For BaCaMg4P4 (P2/m), the question is which biaxial strain in the (100) plane gives a minimum direct gap of 2.008 eV within 0.002 eV. Each run is an HSE06@PBE calculation in GPAW 26.7.0. The geometries were relaxed with r2SCAN prior to these calculations. The entries for this crystal cover 0, +1, +2 and +3 % and no other settings.

At +2 %, the starting point, the result is 1.966 eV. Since the result falls short of the target and a single run cannot show the direction, +1 % is tried next. The result is 2.009 eV. With this run the target of 2.008 eV is reached within the tolerance, after two runs in all.